The question was at which biaxial strain in the (001) plane the volume per atom of Mn3Co2Ni (P4/mmm) reached 11.459 Å³, within 0.006 Å³. We answered it with MEAM calculations in LAMMPS 22 Jul 2025. Runs were possible only at -1.6, -0.8, 0, +0.8 and +1.6 %.

A first run at +1.6 % came out at 11.546 Å³. The current value was too high. The next step followed from the fact that stretching a crystal usually gives it more volume. We chose +0.8 %. It gave 11.493 Å³.

A linear estimate put the target at about +0.29 %. The next run used 0 %, the nearest setting. Result: 11.456 Å³. That fell within the tolerance. No further run was needed.